Using PET-OMat-S as run in UPET, calculations are performed for Co6WMo (P-6m2) at several values of the pressure until its mean nearest-neighbour distance lies within 0.0030 Å of 2.4495 Å. The calculations are possible at the settings 0, 5, 10, 15 and 20 GPa and at no others.

The search begins at 20 GPa, where the result is 2.4357 Å. Pressure usually brings the atoms closer together, as is known from physics. With the current value too low, this fixes the side on which the next setting lies, and 10 GPa was therefore run. Its result was 2.4620 Å. A straight line through the last two results reaches the target at about 14.8 GPa. The nearest available setting is 15 GPa, which gives 2.4482 Å. This result lies close enough to the target, so no further runs are needed.